In this part we want to find which of 12 crystals of space group R-3m has a Young's modulus of 295.3 GPa, within 10.0 GPa. The Young's modulus is calculated for one candidate at a time with PET-OMAD-S in UPET. The table below lists the volume per atom of each candidate, taken from earlier calculations.

| candidate | volume per atom (Å³) |
|---|---|
| TlSbTe2 | 32.2 |
| KN3 | 20.3 |
| CuAg | 14.2 |
| PtSn3S8 | 22.4 |
| NbPt | 16.1 |
| Ti3SiS8 | 18.4 |
| TaNbCN | 10.8 |
| ZrHf4N5 | 11.5 |
| Ca2Mg3Si | 24.3 |
| Mg3ZnO4 | 9.5 |
| YZrN2 | 12.8 |
| Sr2BIN2 | 22.7 |

To pick candidates, we used a trend from earlier results for crystals of space group R-3m. There, a larger volume per atom mostly comes with a lower Young's modulus.

We started with PtSn3S8, which gives 59.4 GPa. The value is below the target, so we picked ZrHf4N5, which has a smaller volume per atom (11.5 Å³). Its result is 382.5 GPa. From a straight line through the last two results, the target lies at a volume per atom of about 14.4 Å³. The nearest candidate left is CuAg, with 14.2 Å³, giving 112.6 GPa. The linear estimate from the last two results is a volume per atom of about 12.4 Å³. We chose YZrN2, the nearest of those left at 12.8 Å³, and got 341.9 GPa. In the end the search came up empty. To hit 295.3 GPa, we would need a crystal whose volume per atom is between 12.8 Å³ and 14.2 Å³, going by the trend in our results and the rule we followed. There is no untried candidate in that range, so we stopped after four runs. The closest value we saw was 341.9 GPa, for YZrN2.